# A hunt through crystals that contain tellurium for a given effective electron mass

We have 11 crystals that contain tellurium and want one with an effective electron mass of 0.10 mₑ, give or take 0.01 mₑ. Each candidate gets its own PBEsol calculation in the unnamed plane-wave code. The table below shows the minimum direct gap of every candidate, taken from earlier calculations.

| candidate | structure | minimum direct gap (eV) |
|---|---|---|
| Mg3TeSeS | P3m1 | 1.32 |
| NaZn2AlTe4 | I-42m | 1.23 |
| Cs5AgTe3 | P-62m | 1.24 |
| Mg2BeCd2Te5 | R3m | 1.42 |
| Li3BiTe3 | R3c | 1.76 |
| MgZn3TeS3 | P3m1 | 0.32 |
| Zn3HgTe4 | P6_3mc | 0.66 |
| GaCuTe2 | I-42d | 0.34 |
| Ga2Cu2Te3S | C2 | 0.41 |
| Zn2TeSe | P2 | 0.43 |
| MgCdTe2 | P-4m2 | 1.43 |

The search draws on a trend in earlier results for crystals that contain tellurium. Those with a larger minimum direct gap mostly show a larger effective electron mass.

We begin with Ga2Cu2Te3S, which gives 0.06 mₑ. That is too low, so we pick a crystal with a larger minimum direct gap: Zn3HgTe4, with 0.66 eV. It gives 0.06 mₑ. Too low. We turn to Cs5AgTe3, whose minimum direct gap is larger at 1.24 eV, and obtain 0.29 mₑ. Since the value lies above the target, we choose NaZn2AlTe4 for its smaller minimum direct gap, 1.23 eV. Its result is 0.13 mₑ. The search rule and the data collected over four runs agree on where to look: a minimum direct gap between 0.66 eV and 1.23 eV. The list of untried candidates, however, holds nothing in that interval, and the search ends there. Of all the crystals tested, NaZn2AlTe4 comes closest, with 0.13 mₑ.